# Screening crystals that contain tin for a target band gap

Which of 8 crystals that contain tin has a band gap of 2.2 eV, to within 0.1 eV? I answer it with mBJ in VASP 6.6.1, one candidate after another. For the structures, I rely on relaxations done with PBE before the present calculations. I start from the known mean atomic mass of the candidates, listed here.

```
candidate	structure	mean atomic mass (u)
Rb2CdSnI6	P4/m	116.3
TiMn2SnO6	R3	37.2
SrSnO3	P4/mbm	50.9
SnF2	P4_12_12	52.2
CsRbCdSnI6	Pm	121.1
Mg4SiGe2SnN8	P1	31.3
Ti2SnPb3O9	Cm	65.3
SiGe3Sn4N8	P1	52.1
```

The choice follows a trend from earlier results for crystals that contain tin: a higher mean atomic mass mostly comes with a smaller band gap.

I start with CsRbCdSnI6, which gives 1.4 eV. The value is too low. Next is Rb2CdSnI6, with a lower mean atomic mass of 116.3 u, and it gives 1.6 eV. Since the result lies below the target, I pick SnF2, whose mean atomic mass is lower at 52.2 u. It gives 4.3 eV. The value is too high. Next is Ti2SnPb3O9, with a higher mean atomic mass of 65.3 u, and it gives 2.9 eV. After four runs, the search ends without a match. The results so far and the rule behind the search point to a crystal with a mean atomic mass between 65.3 u and 116.3 u, but none of the untried candidates lies in that range. The closest value comes from Rb2CdSnI6, at 1.6 eV.